My question here is simple: what strain along [001] under uniaxial stress brings the band gap of MgO (rock salt) to 4.59 eV, give or take 0.01 eV? To find out, I ran PBEsol calculations in VASP 6.6.1. Only the following settings could be computed: -1.6, -0.8, 0, +0.8 and +1.6 %.

At 0 %, the result is 4.65 eV. Since the value is too high and one run cannot show the direction, I added a run at -0.8 %. It gives 4.68 eV. A straight line through the last two runs reaches the target at about +1.60 %. The nearest setting available is +1.6 %, and it gives 4.54 eV. Drawing a straight line through the last two results, I expect the target near +0.74 %. I ran the closest available setting, +0.8 %, and got 4.59 eV. That result lies within the tolerance, so four runs were all it took.